# Finding a crystal with a given volume per atom among crystals of three elements

We want a crystal with a volume per atom of 20.6 Å³, to within 0.5 Å³, from a list of 15 crystals of three elements. The calculations, with PBE+U in VASP, go one candidate at a time. We already know the mean atomic mass of all candidates. The table lists it.

```
candidate	structure	mean atomic mass (u)
NiP2F12	I-42d	23
Lu3CoO6	Cmc2_1	68
SrPd2As2	P4/mmm	90
MnPbO2	R-3m	74
Gd3AlP3	Cmce	85
Sr3Co2O6	R-3c	43
GdAl3Ni2	P6/mmm	59
Ni2CuO4	spinel	35
GdCo12B6	R-3m	49
EuIr6Ge4	P-6m2	145
GdPt2Rh2	Fddd	151
Eu7Cl2F12	P-6	65
Gd3Tb2Hg3	P6_3/mcm	174
Gd2Fe17C	C2/m	64
Cr2Cd2O5	Ima2	45
```

Among crystals of three elements, a higher mean atomic mass has mostly gone together with a larger volume per atom in earlier results, and the search makes use of this.

Starting with GdAl3Ni2, we find a volume per atom of 16.1 Å³. Too low, so we move to a higher mean atomic mass. The choice is SrPd2As2, whose mean atomic mass is 90 u, and its result is 20.7 Å³. That result lies within the tolerance, which makes this crystal the one being sought. The search ends after two runs.